# Which crystal fits? A target minimum direct gap among crystals of two elements

This search covers 9 crystals of two elements. The goal is a minimum direct gap of 0.850 eV, within 0.200 eV. Candidates are calculated one at a time with mBJ in VASP. These calculations start from structures relaxed with LDA.

We already have the mean atomic mass of each candidate. The table shows these values.

| candidate | mean atomic mass (u) |
|---|---|
| Si3N4 (P31c) | 20.0 |
| CdSe (zinc blende) | 95.7 |
| ZrS2 (P4_2/nmc) | 51.8 |
| ZrO2 (P4_2/nmc) | 41.1 |
| SiC (R3m) | 20.0 |
| GaAs (Pa-3) | 72.3 |
| CO2 (Fd-3m) | 14.7 |
| SnO2 (P4_2/nmc) | 50.2 |
| TiO2 (I4_1/amd) | 26.6 |

We know something about crystals of two elements from earlier results. When their mean atomic mass rises, their minimum direct gap mostly falls. So a candidate with a higher mean atomic mass likely has a smaller minimum direct gap.

SiC is calculated first. Its minimum direct gap is 4.144 eV.

The last result is too high. We therefore try GaAs, whose mean atomic mass of 72.3 u is higher. This gives 0.191 eV.

We are below the target. Next is ZrS2, with a lower mean atomic mass of 51.8 u. Its result is 1.425 eV.

The search ends here without a match. Based on the results so far and the rule that guided the search, the wanted crystal should have a mean atomic mass between 51.8 u and 72.3 u. None of the untried candidates has a mean atomic mass in that range. The closest result was that of ZrS2, with 1.425 eV. The search took three runs in total.